Candidates among crystals that contain gold for a specified density

This brief looks among 10 crystals that contain gold for one with a density of 10.689 g/cm³, with a tolerance of 0.200 g/cm³. Runs use SevenNet-l3i5 in SevenNet, one candidate at a time. The mean atomic mass is already known for each candidate, as listed below.

| candidate | structure | mean atomic mass (u) |
|---|---|---|
| AlAuSb4O12 | P2/m | 50 |
| Hf2InAuO6 | P4/mmm | 76 |
| Co5Au4Sn3 | P3m1 | 120 |
| Al4AgAu3O8 | Imm2 | 58 |
| HfZn2AuPd4 | R-3m | 116 |
| Ni2AuSn | Ama2 | 108 |
| ZrZn2AuPd4 | R-3m | 106 |
| K2AuF4 | C2/m | 50 |
| AgAu2Pd | P-6m2 | 152 |
| Cu5AuSn6 | P-3m1 | 102 |

For crystals that contain gold, earlier results show mean atomic mass and density mostly rising together: a higher mean atomic mass usually means a higher density. I pick candidates accordingly.

The search begins with Cu5AuSn6, with a density of 8.490 g/cm³.

Below the target, so the next candidate should have a higher mean atomic mass. Co5Au4Sn3, at 120 u, gives 12.099 g/cm³.

A straight line through the last two results puts the target at a mean atomic mass of about 113 u. Of those left, HfZn2AuPd4 comes nearest (116 u), and it gives 11.994 g/cm³.

That is too high, so I turn to a crystal with a lower mean atomic mass: ZrZn2AuPd4, at 106 u. It gives 10.773 g/cm³.

The result is close enough to 10.689 g/cm³. I take this crystal as the answer.